**Screening crystals of four elements for a given elastic constant C44**

The search covers 10 crystals of four elements, with the goal of an elastic constant C44 of 19.32 GPa to within 2.00 GPa. Candidates are calculated one by one with PBE+U as implemented in the unnamed plane-wave code. Values of the mean nearest-neighbour distance for the candidates are known from earlier calculations and are collected below.

| candidate | structure | mean nearest-neighbour distance (Å) |
|---|---|---|
| Sr2ZrNbO6 | P4/mmm | 2.2147 |
| La2TiPbO6 | R-3 | 2.1284 |
| Ba2TiPbO6 | P4/mmm | 2.2072 |
| La2HfPbO6 | R-3 | 2.2064 |
| ScGaCu2O4 | P-3m1 | 1.9280 |
| GaInCu2O4 | P-3m1 | 1.9434 |
| La2ZrPbO6 | R-3 | 2.2154 |
| La2SnPbO6 | R-3 | 2.2059 |
| Li2ZrWO6 | P4/m | 2.0325 |
| AlGaCu2O4 | P-3m1 | 1.9233 |

In earlier results for crystals of four elements, those with a larger mean nearest-neighbour distance mostly had a higher elastic constant C44. The search relies on this trend when choosing candidates. The first candidate is La2ZrPbO6, whose elastic constant C44 comes out as 37.02 GPa. This is too high, so the next candidate should have a smaller mean nearest-neighbour distance: La2TiPbO6, with 2.1284 Å. It gives 32.85 GPa. Because the last result is too high, the search moves to a crystal with a smaller mean nearest-neighbour distance, namely Li2ZrWO6 (2.0325 Å). The result is 54.08 GPa. Contrary to the rule of thumb, Li2ZrWO6 gives a value further from the target. This shows that the mean nearest-neighbour distance does not decide the outcome alone, and the search goes on. Because the last result is too high, the search moves to a crystal with a smaller mean nearest-neighbour distance, namely ScGaCu2O4 (1.9280 Å). The result is 20.69 GPa. This is close enough to the target of 19.32 GPa, and the search among the crystals ends here.